## Which of the point defects in crystals that contain germanium has the maximum gap near the Fermi level we want?

Here we have 11 point defects in crystals that contain germanium, and we look for one with a maximum gap near the Fermi level of 0.7 eV, within 0.1 eV. The maximum gap near the Fermi level is calculated for one candidate at a time with PBEsol in the unnamed plane-wave code.

Each candidate's change in volume per atom is known from earlier calculations, as shown in this table:

```
candidate	crystal structure	defect	change in volume (%)
Na2Ge3P3	C2/m	Mg-doped, cell of 32 atoms	-1.4
LiGeBO4	I-4	Mg-doped, −1.2% biaxial strain in the (001) plane, cell of 56 atoms	0.9
MgGeO3	R-3	16.7% S	20.5
Ti2Pt2SiGe	P-4m2	12.5% Ta, −0.75% biaxial strain in the (001) plane	0.6
GeSe2	I-42d	In-doped, cell of 48 atoms	-1.0
Ge3N4	P6_3/m	Cu-doped, cell of 42 atoms	0.6
ZnGeO3	R-3	Si-doped, cell of 40 atoms	-1.1
CaGe2O5	Pbam	In-doped, cell of 32 atoms	3.6
ZrHfTiGeO8	I-4	Bi-doped, cell of 48 atoms	1.8
Ge2N2O	Cmc2_1	4.17% P	1.0
GeS2	I-42d	3.12% Te	1.6
```

Earlier results tell us something useful about point defects in crystals that contain germanium: when the change in volume per atom is larger, the maximum gap near the Fermi level is mostly larger as well. This guides which candidate we pick.

For Ti2Pt2SiGe with 12.5% Ta, the first one we try, the maximum gap near the Fermi level is 0.9 eV.

The value is above the target. We move to a smaller change in volume per atom and pick In-doped GeSe2, with −1.0 %, which gives 1.2 eV.

Here the rule of thumb fails, since In-doped GeSe2 gives a value further from the target. The change in volume per atom is not all that matters, so we keep searching. Since the result is too high, the next candidate should have a smaller change in volume per atom. We take Mg-doped Na2Ge3P3 (−1.4 %) and get 0.7 eV.

That is the crystal we wanted. The search ends here.